To find which of 9 crystals that contain gallium reaches a minimum direct gap of 2.915 eV (within 0.090 eV), I calculated candidates one after the other using rSCAN in VASP. Relaxation of the structures was done earlier, with PBEsol.

The table gives the mean atomic mass, known beforehand, for each candidate.

```
candidate  structure  mean atomic mass (u)
Ga4GeO8         C2/m                    37
AlGa2P3         P3m1                    43
YSc2Ga2N5        R3m                    39
AlGa2Sb3        P3m1                    89
AlGa2AsP2         Cm                    51
AlGa2P2N          Cm                    40
GaAlN2          R-3m                    31
AlGa7Sb8       P-4m2                    93
Ga3In2P5         R3m                    59
```

For crystals that contain gallium, previous results suggest that the mean atomic mass and the minimum direct gap mostly move in opposite directions. Candidates with a higher mean atomic mass should therefore have a smaller minimum direct gap, and I chose on that basis.

The first candidate was Ga3In2P5, and its minimum direct gap came out as 1.198 eV. That is too low, so the next candidate needed a lower mean atomic mass: GaAlN2, with 31 u. It gave 3.149 eV. The last two results, joined by a straight line, point to a mean atomic mass of about 34 u. Among those left, Ga4GeO8 is closest with 37 u. Its result was 2.945 eV. That puts it within the tolerance, so I stopped the search with this crystal.